Which biaxial strain in the plane normal to [001] brings the volume per atom of ScAl3 (Cu3Au type) to 16.85 Å³, within 0.04 Å³, was established by successive PBE calculations with the unnamed plane-wave code. Only the settings -3, -2.4, -1.8, -0.6 and 0 % can be examined, as the runs are restricted to these values.

A first run at 0 % produces 17.31 Å³. It is known that stretching a crystal usually gives it more volume. As the result so far was too high, the search continued with -0.6 %, yielding 17.15 Å³. The straight line connecting the two latest results crosses the target at about -1.72 %, and the nearest available choice, -1.8 %, gives 16.83 Å³. The result of 16.83 Å³ at -1.8 % lies within the tolerance, and the search ends after three runs.